## Among crystals that contain boron, one with the right band gap

The goal is a crystal with a band gap of 1.591 eV, within 0.060 eV, from a pool of 11 crystals that contain boron. Calculations with WC, run in FLEUR, check the candidates one by one. The atomic positions and cell shapes were taken from PBEsol relaxations done beforehand. What is known in advance is the mean atomic mass of each candidate, given in the following table.

```
candidate    structure  mean atomic mass (u)
InBSb2            P3m1                  92.3
B4PN3            P-43m                  14.5
Al2B2PN3            Pm                  18.6
Al2BP3           I-4m2                  26.3
FeNiB2          P2_1/m                  34.0
GaBSbAs           Immm                  69.3
BAs        zinc blende                  42.9
VB2             P6/mmm                  24.2
AlB2N3            P3m1                  15.1
Ni2B            I4/mcm                  42.7
B4PN3               Cm                  14.5
```

The search is guided by earlier results for crystals that contain boron, in which a higher mean atomic mass usually came with a smaller band gap.

1. The first candidate is Al2BP3, with a band gap of 0.741 eV.
2. That is too low, so the next candidate should have a lower mean atomic mass: B4PN3 (P-43m), at 14.5 u. It gives 1.564 eV.

That matches the target of 1.591 eV within the tolerance, so the search ends with this crystal.